We want to find the strain along [100] under uniaxial stress at which Sc2InN3 (Immm) has a band gap of 2.122 eV, within 0.020 eV. The runs are done with HSE06, using the unnamed code. Before these calculations, the structures had been relaxed with a different method, PBE. The calculations are limited to a fixed set of settings, namely -3.6, -2.4, -1.2 and 0 %, and no values in between are available.

The first calculation is done at 0 %. It gives 2.269 eV. With the first run at one end of the range and its value too high, there is only one direction left to search. -1.2 % comes next and yields 2.262 eV. Since the change went the right way but not far enough, the next run is at -2.4 %. It gives 2.174 eV. A linear estimate from the last two runs puts the target at roughly -3.1 %. The nearest setting is -3.6 %, which gives 2.074 eV. So the search stops short. The results for -3.6 % and -2.4 %, which are adjacent settings, bracket the target of 2.122 eV, but neither is close enough. Of the two, -3.6 % comes nearer, at 2.074 eV. Drawing a straight line between them, the target would be reached at about -3.0 %.